The question is at which pressure the heat capacity at 300 K of PdO (P4_2/mmc) reaches 18.77 J/(K·mol of atoms), within 0.05 J/(K·mol of atoms). I answer it with PBEsol calculations in Quantum ESPRESSO. I can run the calculations at 0, 5, 10 and 15 GPa and at no other settings.

Starting at 0 GPa, I get a value of 19.11 J/(K·mol of atoms). The first run was made at an extreme of the available settings, and the value obtained was too high. Only the settings on one side therefore remain, and 10 GPa is taken next. It gives 18.46 J/(K·mol of atoms). A straight line through the last two runs reaches the target at about 5.2 GPa. The nearest setting available is 5 GPa, and it gives 18.76 J/(K·mol of atoms). It falls within the tolerance, which ends the search after three runs.